The question was at which share of As replaced by Se the distance to the site's neighbours of AlGa2InAs4 (Pm) comes to 2.623 Å, within 0.002 Å. I answered it by calculations with PBEsol in VASP. The calculations can only be carried out at 0, 6.25, 12.5 and 25 %, so the answer is limited to these settings.

The first run, at 12.5 %, gave 2.619 Å. This value is too low. As one run does not show which way to go, I tried 25 % next, which gave 2.624 Å. With this result the target is met within the tolerance, after two runs.